I am looking for the biaxial strain in the (001) plane at which the minimum direct gap of Hg2SO4 (P2/c) comes to 2.989 eV (within 0.020 eV), using r2SCAN+D3(BJ) in VASP 6.6.1. I can only run calculations at the following settings: -1.2, 0, +1.2 and +2.4 %.

My first calculation was at -1.2 %. The result is 3.202 eV. Since the first value, taken at one end of the available settings, was too high, the remaining candidates all lie on a single side. Next comes 0 %, and it gives 3.099 eV. From a straight line through the two most recent points, the target should be near +1.3 %. Running at +1.2 %, the closest available setting, gives 2.989 eV. Since this is within the tolerance, no further runs were needed.